This entry records a search among 9 crystals that contain nitrogen for one with a minimum direct gap of 3.2 eV, within 0.1 eV. Candidates are calculated one after another with PBE0@PBE, using GPAW. Structural relaxation was carried out separately, with PBEsol, before these values were calculated.

The mean atomic mass of each candidate is already known and is listed below.

```
candidate        mean atomic mass (u)
Hf2SiN4 (Imma)                   63.0
ZnGeN2 (Pna2_1)                  41.5
RbYCdN2 (P222)                   63.0
Ge5SnN8 (I-4)                    42.4
AlGa2N3 (Immm)                   34.7
GaAlN2 (Cm)                      31.2
GaInB2N4 (Amm2)                  32.8
Ca3AsN (Pnma)                    41.8
AlBN2 (R3m)                      16.5
```

Candidates are picked using a trend seen in earlier results for crystals that contain nitrogen, where a higher mean atomic mass mostly goes with a smaller minimum direct gap.

1. First, Ge5SnN8 is calculated: 3.5 eV.
2. Too high, so Hf2SiN4 is chosen next for its higher mean atomic mass of 63.0 u. Its result is 3.3 eV.

This is the crystal that matches 3.2 eV, so the search finishes here.